# A crystal with a chosen effective electron mass, picked from crystals of space group P-3m1

Among 14 crystals of space group P-3m1, which one has an effective electron mass of 0.507 mₑ, within 0.020 mₑ? r2SCAN+rVV10 calculations in VASP 6.6.1 are run for one candidate at a time. Structures were relaxed with rev-vdW-DF2 before these calculations.

Known band gap, taken from earlier calculations, per candidate:

<table>
<tr><th>candidate</th><th>band gap (eV)</th></tr>
<tr><td>ZrSnS4</td><td>1.13</td></tr>
<tr><td>PtSn2Se2S4</td><td>0.58</td></tr>
<tr><td>Sc2Ge2O5</td><td>1.13</td></tr>
<tr><td>Sc2Ge2S5</td><td>1.08</td></tr>
<tr><td>In2Ge2O5</td><td>0.46</td></tr>
<tr><td>Pb2Bi2Se5</td><td>0.63</td></tr>
<tr><td>Ge2Sb2S5</td><td>0.49</td></tr>
<tr><td>MgIn2H8</td><td>3.50</td></tr>
<tr><td>GeSnS4</td><td>0.83</td></tr>
<tr><td>CdPbTe2</td><td>0.38</td></tr>
<tr><td>GeBi2Sb2S7</td><td>0.59</td></tr>
<tr><td>TiSnS4</td><td>0.60</td></tr>
<tr><td>NiH2O2</td><td>2.52</td></tr>
<tr><td>Y2Ge2Te5</td><td>0.98</td></tr>
</table>

In earlier data on crystals of space group P-3m1, candidates whose band gap is larger mostly also have an effective electron mass that is larger. The next pick relies on this. The first candidate is In2Ge2O5. Its effective electron mass is 0.208 mₑ. The result is below the target. ZrSnS4 has a larger band gap (1.13 eV) and is tried next. It gives 0.510 mₑ. This crystal meets the target. Done.